The task was to determine at which pressure ScZn2Se3F (P-6m2) has a mean nearest-neighbour distance of 2.474 Å to within 0.003 Å. I answered it with r2SCAN runs in GPAW 26.7.0. The available settings are limited to 0, 2, 4 and 8 GPa, and I have no runs at any other value.

The first run, at 2 GPa, gave 2.487 Å. The value so far is too high. Since pressure usually brings the atoms closer together, I moved to 8 GPa, which gave 2.444 Å. A straight line through the last two runs reaches the target at about 3.8 GPa. The nearest available setting is 4 GPa, which gave 2.472 Å. The result lies within the tolerance of the target, so no further runs are needed.